### Finding the biaxial strain in the (001) plane that gives In4BP5 (Cm) the strain normal to the plane I want

The aim is to locate the biaxial strain in the (001) plane for which the strain normal to the plane of In4BP5 (Cm) comes to 1.21 % within 0.20 %, using PET-OMAD-S in UPET 0.3.1. The calculations can only be done at -2, -1, +1 and +2 %, not at values in between.

The search begins at −2 %, which gives 1.65 %. At this point the result is too high. We know that a crystal that is stretched in a plane usually gets thinner across it, so the search moves to +1 %, and that run gives −0.80 %. Drawing a straight line through the two most recent points puts the target near −1.5 %, so the next run is at −1 %, the closest setting available, and it yields 0.82 %. The search ends without a match. Between −2 % and −1 %, two adjacent settings, the result passes through 1.21 %, but neither falls within the tolerance. The nearer of the two is −1 %, giving 0.82 %, and a linear estimate places the target near −1.5 %.